# Search over strain along [010] under uniaxial stress for a wanted volume per atom in Si2Ge (Cm)

For Si2Ge (Cm), find the strain along [010] under uniaxial stress that gives a volume per atom of 20.78 Å³, within 0.02 Å³. Method PBEsol, program unnamed. The settings are limited to -2, -1, 0, +1 and +2 %.

First run at 0 %: 20.85 Å³. Because stretching a crystal usually gives it more volume and the current value is too high, −2 % is tried next. It gives 20.61 Å³. By a linear estimate the target lies at about −0.6 %. Next run at −1 %, the nearest setting: 20.73 Å³. −1 % and 0 % are neighbouring settings, and the target of 20.78 Å³ falls between their results, yet neither result is within tolerance. The search ends without a match. The closest result is 20.73 Å³, for −1 %. Linear interpolation puts the target at about −0.6 %.